Which of 16 crystals of three elements has a volume per atom of 23.8 Å³, within 0.6 Å³? The volume per atom is determined for one candidate at a time with SevenNet 0.13.0 using SevenNet-l3i5+D3(BJ). The table below gives the mean atomic mass of each candidate, which is known beforehand.

\begin{tabular}{lrr}
\hline
candidate & structure & mean atomic mass (u) \\
\hline
GdScF6 & P-3m1 & 40 \\
LiNbO3 & R3c & 30 \\
Mo4SeS7 & P3m1 & 57 \\
Bi4Se3S3 & P2/m & 117 \\
Li2SnN2 & P-3m1 & 32 \\
MgHgS2 & P3m1 & 72 \\
HfSi5N8 & R-3m & 31 \\
SiGe5Sn2 & Ama2 & 79 \\
NbSe2Br2 & C2/m & 82 \\
LiBiO2 & P4mm & 62 \\
Ag8S3O & F-43m & 81 \\
Al6GaN7 & R3m & 24 \\
Sc3InO6 & R3 & 35 \\
Sc5Al3N8 & R-3m & 26 \\
SrSnO2 & P2\_1/c & 60 \\
Si2GeO6 & C222 & 25 \\
\hline
\end{tabular}

Earlier results for crystals of three elements show that those with a higher mean atomic mass mostly have a larger volume per atom, and this trend guided the choice of candidates. The search starts with LiBiO2, for which the calculation gives 13.5 Å³. Too low a result leads next to Bi4Se3S3, whose mean atomic mass of 117 u is higher, and the calculation gives 26.8 Å³. The value lies above the target, which points to a candidate whose mean atomic mass is lower. For NbSe2Br2, with 82 u, the result is 25.6 Å³. As the result exceeds the target, the search turns to a crystal with a lower mean atomic mass, namely MgHgS2 (72 u), and obtains 24.1 Å³. The crystal thus satisfies the requirement, and the search concluded after four runs.